## Which of the crystals of space group P4/m has the wanted net spin moment per atom

The task is to find, among 9 crystals of space group P4/m, a crystal with a net spin moment per atom of 2.2 μB. The tolerance is 0.1 μB. The calculations use PBE in VASP, one candidate at a time.

For each candidate, earlier calculations provide the mean nearest-neighbour distance. The table collects these values.

| candidate | mean nearest-neighbour distance (Å) |
|---|---|
| MnFeMo4B4 | 2.134 |
| Al5Co4Ni | 2.472 |
| FeCoMo4B4 | 2.122 |
| Fe5Rh4Ir | 2.602 |
| MnCr4FeB4 | 2.035 |
| MnFeW4B4 | 2.137 |
| Fe5NiRh4 | 2.548 |
| Fe5CoRh4 | 2.541 |
| Fe5CuRh4 | 2.567 |

We use a rule from earlier results for crystals of space group P4/m. In these crystals, the net spin moment per atom mostly rises with the mean nearest-neighbour distance. So a larger mean nearest-neighbour distance points to a larger net spin moment per atom.

1. The search begins with FeCoMo4B4, which gives 0.2 μB.
2. The value is too low. We therefore choose a crystal with a larger mean nearest-neighbour distance. That crystal is Fe5Rh4Ir, with 2.602 Å. It gives 2.1 μB.

This value is close enough to 2.2 μB. The search is complete after two runs.